### Search over pressure for a target lattice parameter a in TiO2 (Fd-3m)

This search fixes the pressure for which TiO2 (Fd-3m) reaches a lattice parameter a of 8.31 Å, give or take 0.01 Å. Calculations: PBE, SIESTA. The setup allows runs at 0, 1.5, 3 and 4.5 GPa and at no other settings.

Starting point 0 GPa. Result: 8.40 Å. The value so far is too high. Since pressure usually shortens the lattice parameters, the next run moves to 1.5 GPa, which gives 8.36 Å.

Drawing a straight line through the last two points puts the target near 3.4 GPa. At 3 GPa, the nearest option, we obtain 8.31 Å. The result falls within the tolerance, and the search ends.